We want the strain along [010] under uniaxial stress at which Li2CuO2 (Immm) has a maximum zone-centre phonon frequency without LO shift of 587.24 cm⁻¹, to within 2.00 cm⁻¹. To find it we run PBE in VASP 6.6.1 at several settings. The setup allows runs at 0, +0.5, +1 and +1.5 % and at nothing in between.

The first run, at 0 %, gives 598.23 cm⁻¹. The first run sat at one end of the available range and came out too high, so only settings on one side remain. The next run uses +1 % and gives 576.52 cm⁻¹. Fitting a straight line to the last two runs gives an estimate of about +0.51 %. We take +0.5 %, as close as we can get, and obtain 587.32 cm⁻¹. That is within the tolerance, so the search ends here.